Which strain along [110] under uniaxial stress gives TiSnPb2O6 (Fm-3m) a volume per atom of 12.809 Å³, within 0.007 Å³? Runs with PBEsol in Quantum ESPRESSO are used to find it. Runs are available only at -1, 0, +1 and +2 %.

Starting at 0 %, the calculation gives 12.763 Å³.

The last result was too low. The next setting was chosen on the side indicated by a known effect. That effect is that stretching a crystal usually gives it more volume. With +1 %, the value is 12.804 Å³. No further runs are needed. The tolerance is met.